We have 11 crystals that contain oxygen. We look for one with a density of 5.15 g/cm³, within 0.30 g/cm³. Each candidate is calculated separately with PBE, using VASP. Each candidate comes with a known mean atomic mass, shown in the table.

| candidate | mean atomic mass (u) |
|---|---|
| CaO (P1) | 28.0 |
| BO (P6/mmm) | 13.4 |
| Ta2SiO3 (P-62m) | 73.0 |
| LaSiO (P4/mmm) | 61.0 |
| Mg3O2 (R32) | 21.0 |
| TaAl3O (R-3m) | 55.6 |
| KTaO2 (P-4m2) | 63.0 |
| Al2O (P1) | 23.3 |
| Ga2O (P4/mmm) | 51.8 |
| SnBi3O (Pm-3m) | 152.3 |
| V2O3 (R-3c) | 30.0 |

To choose, we look at earlier results for crystals that contain oxygen. There, a higher density mostly goes with a higher mean atomic mass.

Start with Ta2SiO3. Its density is 10.31 g/cm³. The result lies above the target. So we turn to Mg3O2, which has a lower mean atomic mass of 21.0 u. Its value is 1.59 g/cm³. A linear estimate from the last two results gives a mean atomic mass of about 42.2 u. Among the crystals left, Ga2O is nearest, at 51.8 u. There we get 4.55 g/cm³. The last two results define a straight line. On it, the target falls at a mean atomic mass of about 58.0 u. TaAl3O comes closest, with 55.6 u, and gives 4.50 g/cm³. For TaAl3O the value moved the wrong way. The rule of thumb fails here. The mean atomic mass alone does not decide the result. We continue. We are too low. A crystal with a higher mean atomic mass should help. KTaO2 has 63.0 u and gives 5.29 g/cm³. This is the crystal sought. We found it after five runs.